## A target defect formation energy among point defects in crystals that contain molybdenum

The task is to find, among 16 point defects in crystals that contain molybdenum, a crystal with a defect formation energy of 4.79 eV, to within 0.20 eV. Each candidate is calculated separately with PET-OMat-S+D3(BJ) in UPET.

Known values of the maximum shift of a host atom from earlier calculations are given for all candidates in the table below.

| candidate | crystal structure | defect | max. shift of a host atom (Å) |
|---|---|---|---|
| W2Mo3Se7S3 | Cm | W vacancy (next to 3 S and 3 Se), cell of 29 atoms | 0.23 |
| Mo4TeSeS6 | Cm | S-on-Mo antisite (site 4 of 4), cell of 24 atoms | 0.12 |
| W2Mo2Se7S | P3m1 | Se-on-W antisite (next to 6 Se), cell of 36 atoms | 0.15 |
| WMoTeS3 | P3m1 | S-on-Te antisite, cell of 24 atoms | 0.04 |
| Mo2SeS3 | P3m1 | Mo vacancy (next to 3 S and 3 Se), cell of 23 atoms | 0.14 |
| MoSeS | Cm | S vacancy (site 1 of 3), cell of 26 atoms | 0.06 |
| Mo4TeSe4S3 | Pm | S vacancy (site 3 of 3), cell of 23 atoms | 0.08 |
| Mo2Se3S | P3m1 | Se vacancy (site 3 of 3), cell of 23 atoms | 0.05 |
| W2Mo2TeS7 | P3m1 | Mo vacancy (site 1 of 2), cell of 35 atoms | 0.18 |
| Li2Mo6P3Cl3 | Pm | Cl-on-Mo antisite (site 2 of 6), cell of 28 atoms | 0.46 |
| WMo3Se3S5 | P3m1 | W-on-Mo antisite (site 3 of 3), cell of 36 atoms | 0.01 |
| WMoTe2Se2 | P3m1 | Li interstitial, cell of 25 atoms | 0.09 |
| WMoSe2S2 | P3m1 | Mo vacancy (next to 6 Se), cell of 35 atoms | 0.09 |
| WMoSe4 | P-6m2 | Mo-on-W antisite, +0.75% biaxial strain in the (0001) plane, cell of 24 atoms | 0.01 |
| Mo3TeSeS4 | Cm | Se-on-S antisite (site 2 of 4), cell of 27 atoms | 0.03 |
| WMo3Se8 | P-6m2 | Se vacancy (site 4 of 4), cell of 47 atoms | 0.05 |

Earlier results for point defects in crystals that contain molybdenum show that those with a larger maximum shift of a host atom mostly have a higher defect formation energy. This guides the choice of the next candidate.

The first candidate is the S-on-Te antisite in WMoTeS3. Its defect formation energy comes out as −1.53 eV. Since the value is below the target, the next choice is the W vacancy in W2Mo3Se7S3, whose maximum shift of a host atom is larger at 0.23 Å. The result is 5.18 eV. Drawing a straight line through the last two results gives a maximum shift of a host atom of about 0.22 Å for the target. Next, then, is the Mo vacancy in W2Mo2TeS7 (0.18 Å), with 6.30 eV. The Mo vacancy in W2Mo2TeS7 went the wrong way relative to the target. The maximum shift of a host atom does not tell the whole story, so the search continues. We need a lower value and therefore a smaller maximum shift of a host atom. The next candidate, the S-on-Mo antisite in Mo4TeSeS6 (0.12 Å), yields 4.84 eV. The result matches the target of 4.79 eV, so this is the crystal sought. The search ends after four runs.